Finding the pressure that gives Mn3Si (Pm-3n) a desired lattice parameter a

To find out which pressure gives Mn3Si (Pm-3n) a lattice parameter a of 4.394 Å, within 0.002 Å, we carry out a series of PBEsol calculations in the unnamed plane-wave code. Calculations are available only at the following settings: 0, 2, 4, 6 and 8 GPa.

At 8 GPa, the first run gives 4.354 Å. The value so far is too low. Since pressure usually shortens the lattice parameters, the next setting to try is 6 GPa, which gives 4.364 Å. Drawing a straight line through the two most recent results, the target lies at roughly 0.0 GPa. At the nearest setting, 0 GPa, the result is 4.395 Å. This is within the tolerance, so the search ends here after three runs.